Among 10 crystals of space group I-4 that contain tellurium, a crystal with a transverse speed of sound of 1.71 km/s within 0.03 km/s is sought. The candidates are calculated one after another with PBEsol in the unnamed code. The following table lists the candidates together with their volume per atom, taken from earlier calculations.

```
candidate    volume per atom (Å³)
AlGaCu2Te4                 26.797
GaCuHg2Te4                 30.338
NaGa2AgTe4                 31.676
MgZnCd2Te4                 32.279
GaInTe5                    31.694
MgCd2HgTe4                 34.035
CdCuAgGeTe4                29.507
BeTeO4                     14.958
LiAgB2Te4                  23.071
LiIn2CuTe4                 30.811
```

Earlier results for crystals of space group I-4 that contain tellurium show that those with a larger volume per atom mostly have a lower transverse speed of sound. This trend was used to guide the choice of candidates.

Calculation of MgCd2HgTe4 as the first candidate yields 1.51 km/s. To raise the result, a crystal with a smaller volume per atom is selected: CdCuAgGeTe4 (29.507 Å³). Its calculation yields 1.69 km/s. This crystal meets the target within the tolerance and is thus the one being looked for.